Calculations with PET-OMAD-S in UPET, done one candidate at a time, are used to find which of 11 crystals that contain aluminium has an elastic constant C12 of 109 GPa within 7 GPa.

Below, the mean nearest-neighbour distance of each candidate is given as found in earlier calculations.

| candidate | structure | mean nearest-neighbour distance (Å) |
|---|---|---|
| AlIn2Sb2P | I-4m2 | 2.623 |
| AlGaIn4N6 | P3m1 | 2.044 |
| AlW2N3 | P3m1 | 1.915 |
| HfAl3B8 | P6/mmm | 1.952 |
| Nb3Al3N8 | R-3m | 1.972 |
| Al2Ga5Sb3As4 | R3m | 2.504 |
| Al4CuAg | P4/mmm | 2.522 |
| GaAlP2 | P-4m2 | 2.361 |
| NbAlC2 | P6_3mc | 2.021 |
| AlInO3 | P6_3/mmc | 1.942 |
| AlSb | zinc blende | 2.665 |

For crystals that contain aluminium, earlier results show that the elastic constant C12 is mostly lower where the mean nearest-neighbour distance is larger. This rule guides which candidate comes next.

A first calculation, for AlW2N3, yields 195 GPa.

Too high a value calls for a larger mean nearest-neighbour distance. The candidate GaAlP2, with 2.361 Å, is calculated next and gives 33 GPa.

The value is below the target. A candidate with a smaller mean nearest-neighbour distance, AlGaIn4N6 at 2.044 Å, gives 104 GPa.

Here the crystal that was looked for is found, and no further candidates are needed.